### How to set the biaxial strain in the (0001) plane so that Al2O3 (R-3c) reaches a chosen mean nearest-neighbour distance

The question is at which biaxial strain in the (0001) plane the mean nearest-neighbour distance of Al2O3 (R-3c) reaches 1.864 Å, within 0.002 Å. I answered it with PBE calculations in VASP. Only the following settings are available for the runs: -2, -1, 0, +1 and +2 %.

The first run, at 0 %, gives 1.874 Å. The value so far is too high. Since stretching a crystal usually moves its atoms apart, the next setting to try is -2 %, and that gives 1.852 Å.

Drawing a straight line through the last two points puts the target near -0.9 %. The closest setting I can use is -1 %, and it gives 1.863 Å. The result is within the tolerance around the target, which ends the search after three runs.